### Searching among crystals that contain vanadium for a given longitudinal speed of sound

Among 14 crystals that contain vanadium, one is sought whose longitudinal speed of sound equals 6.183 km/s to within 0.200 km/s. Candidates are calculated one by one with PBE in the unnamed plane-wave code. Known values of mean atomic mass for the candidates are listed below.

```
candidate  structure  mean atomic mass (u)
HfVSi2          Pmmm                 71.40
VN         rock salt                 32.47
Li2NbVO6         R-3                 25.37
K2TaVO6       P4/mmm                 40.61
ZrVSi2          Pmmm                 49.58
Sc2VN3         P-3m1                 30.48
TaVW2           P2/m                149.89
VN           WC type                 32.47
Ba3V2O7       I4/mmm                 52.16
NbVW2           C2/m                127.88
NbVW2           P2/m                127.88
Sr2ScVO6        I4/m                 36.71
V2MnCdO7          C2                 34.66
ScNb2VB4        Amm2                 40.62
```

Among crystals that contain vanadium, a higher mean atomic mass has mostly gone with a lower longitudinal speed of sound in earlier results. The choice of candidates follows this.

Starting with Sc2VN3, the result is 9.715 km/s. This is too high, so a crystal with a higher mean atomic mass is next: NbVW2 (C2/m), with 127.88 u. It gives 4.993 km/s. The value lies below the target. Next comes HfVSi2, which has a lower mean atomic mass, namely 71.40 u, and gives 5.258 km/s. The result falls short of the target. The next candidate should have a lower mean atomic mass, and ZrVSi2, at 49.58 u, is chosen. It yields 6.168 km/s. This crystal fulfils the condition. The search ends after four runs.